Exercise: at which biaxial strain in the (100) plane does the strain normal to the plane of Th3Si2 (P4/mbm) reach 1.5 %, within 0.1 %? We answer this with calculations using PBEsol in the unnamed plane-wave code. Only the following settings can be computed: -2, -1, +1 and +2 %.

At +2 %, the first calculation gives -1.4 %. The value so far is too low. We know that a crystal that is stretched in a plane usually gets thinner across it. So the next setting is -1 %, on the side this points to. It gives 0.7 %. Fit a straight line to the last two points. The target falls at about -2.1 %. So the next run is at -2 %. It gives 1.5 %. This value is close enough to the target of 1.5 %. The search stops here.